We want to find the pressure at which PdO (P4_2/mmc) has a bulk modulus of 218.82 GPa, to within 4.00 GPa, using PBEsol in VASP. Runs are only possible at the following settings: 0, 5, 10 and 15 GPa.

The search begins at 0 GPa, where the value is 183.88 GPa. Since the extreme setting we began with gave a value that was too low, the search could only proceed in one direction. Running 10 GPa next gave 229.12 GPa. Because the runs at 0 GPa and 10 GPa lie on either side of the target, we run at 5 GPa next and obtain 206.88 GPa. Between the neighbouring settings 5 GPa and 10 GPa the result passes the target of 218.82 GPa, yet neither of them lands within the tolerance. The closest we can get is 10 GPa, which gives 229.12 GPa. A linear estimate between the two places the target at about 7.7 GPa.